Using MACE-MPA-0 in MACE 0.3.16, we look for the pressure that brings the lattice parameter a of YTaO4 (P-4m2) to 3.560 Å, allowing a tolerance of 0.003 Å. No settings other than 0, 4, 8 and 12 GPa were considered in the runs.

A first calculation at 0 GPa gives a value of 3.600 Å. The current value is too high, and the physics offers a clear guide here: pressure usually shortens the lattice parameters. Following this, the search turns to 8 GPa, where the value is 3.561 Å. The run at 8 GPa gives 3.561 Å, which meets the target of 3.560 Å. In total, two runs were needed.